The goal is a minimum direct gap of 0.564 eV for MoTeSe (P-6m2), within 0.010 eV, by adjusting the biaxial strain in the (0001) plane. The runs below were done with rev-vdW-DF2 in Quantum ESPRESSO. Of all the settings one might want, only -3, -2, -1 and 0 % can actually be computed.

The first calculation is at -1 % and yields 0.665 eV. Too high so far. To see which way the value moves, a second run at -3 % is needed, and it gives 0.813 eV.

A straight line through the last two runs reaches the target at about +0.4 %. The nearest available setting is 0 %, which gives 0.560 eV. That falls within the tolerance around the target, which ends the search.